Which of 11 crystals of four elements has a band gap of 2.533 eV, within 0.100 eV? To answer this, the band gap of one candidate after another is calculated with LAK in VASP 6.6.1. The crystal structures used here had been relaxed beforehand with LDA. The mean atomic mass is already known for each candidate and is listed in the following table.

```
candidate   structure  mean atomic mass (u)
YGaInN3            Cm                 52.58
Hf2GeSnC2        P3m1                 95.39
Hf5TaSi2C4      P-3m1                 98.13
Sc8AlInN10       P2/m                 32.08
CdPbPF          P-6m2                 92.40
Li2Bi2Se3S       Imm2                 87.60
Li4Zn4AsP3      P-43m                 38.09
LiLaNb2O7       I-4m2                 40.33
CaZnSi2O6        C2/c                 25.76
LuScAl2O6       I-42m                 36.99
TiMn2SnO6          R3                 37.24
```

Previous work on crystals of four elements indicates that a higher mean atomic mass usually accompanies a smaller band gap. This relation helps decide which candidate to try next. The first calculation, for Hf5TaSi2C4, yields a band gap of 0.000 eV. Since the last result is too low, YGaInN3 is chosen next for its lower mean atomic mass of 52.58 u. The calculation gives 2.515 eV. This crystal is therefore the one that was looked for, and the search ends here.